### Screening crystals of space group Pmm2 for a target transverse speed of sound

Among 10 crystals of space group Pmm2, one with a transverse speed of sound of 3.07 km/s, within 0.05 km/s, is sought. Each candidate gets its own MACE-MPA-0 calculation in MACE.

Known mean nearest-neighbour distance of the candidates, taken from earlier calculations:

```
candidate	mean nearest-neighbour distance (Å)
Co11Rh	2.47
NaLaSn2O6	2.16
WMoN2	2.16
Fe3Co5	2.44
Pt2WMo	2.73
Ag12Sn3Sb	2.99
ZrHfNb2N4	2.24
FeCo2Ni4Ag	2.51
FeCo2Ni4Au	2.52
FeCo2Ni4Cu	2.49
```

In crystals of space group Pmm2, mean nearest-neighbour distance is a useful guide, since earlier results mostly pair a larger mean nearest-neighbour distance with a lower transverse speed of sound.

Ag12Sn3Sb is calculated first and gives 1.40 km/s. Since the value is too low, Fe3Co5 is tried next for its smaller mean nearest-neighbour distance of 2.44 Å. It gives 3.09 km/s. Close enough to 3.07 km/s, so this crystal is the one looked for.